To find a crystal with a maximum zone-centre phonon frequency without LO shift of 248.55 cm⁻¹, within 5.00 cm⁻¹, candidates from a set of 8 crystals of space group Imm2 that contain antimony are calculated one by one. The calculations use PET-OMAD-S in UPET.

The following table shows the mean atomic mass of all candidates, known in advance.

\begin{tabular}{lr}
\hline
candidate & mean atomic mass (u) \\
\hline
BiSbTe2Se & 133.0 \\
In5Sb2P3 & 91.1 \\
NbSbAs2I2 & 103.1 \\
Al5Sb3As2 & 65.0 \\
Al3SbAsP & 51.4 \\
TaNbSb2 & 129.3 \\
AlIn2Sb3 & 103.7 \\
Al2In3Sb3P2 & 82.6 \\
\hline
\end{tabular}

Among crystals of space group Imm2 that contain antimony, earlier results suggest that the maximum zone-centre phonon frequency without LO shift mostly falls as the mean atomic mass rises. The search uses this to choose the next candidate.

The first candidate is BiSbTe2Se, and its maximum zone-centre phonon frequency without LO shift comes out as 150.39 cm⁻¹.

Too low, so the next choice is In5Sb2P3, whose mean atomic mass is lower (91.1 u). The result is 323.00 cm⁻¹.

Drawing a straight line through the last two points gives a mean atomic mass of roughly 109.2 u for the target, and the nearest remaining candidate, AlIn2Sb3 (103.7 u), yields 297.71 cm⁻¹.

A linear estimate from the last two results places the target near a mean atomic mass of 128.2 u. The closest remaining candidate is TaNbSb2, at 129.3 u. It gives 248.33 cm⁻¹.

It matches the target of 248.55 cm⁻¹, so the search ends here.